For Fe4Ni2PdPt (Pmm2), the question was which biaxial strain in the (100) plane would bring the mean nearest-neighbour distance to 2.4704 Å, within 0.0080 Å. Runs with EAM in LAMMPS 22 Jul 2025 were made to settle it. Only -4.5, -3, -1.5 and 0 % were open to calculation, so the answer had to be chosen from among these values.

Starting at 0 %, we found 2.5566 Å. The result so far was too high. Since stretching a crystal usually moves its atoms apart, the next run used -1.5 %, which gave 2.5256 Å. From the last two runs, a linear estimate put the target at about -4.2 %. The nearest setting we could use was -4.5 %. It gave 2.4489 Å. A straight line through the last two runs reached the target at about -3.7 %. The nearest available setting was -3 %, which gave 2.4872 Å. The search stopped at the neighbouring settings -4.5 % and -3 %. Their results enclosed the target of 2.4704 Å, yet neither came within the tolerance. Of the two, -3 % came closer, giving 2.4872 Å. Interpolating in a straight line gave an estimate of about -3.7 %.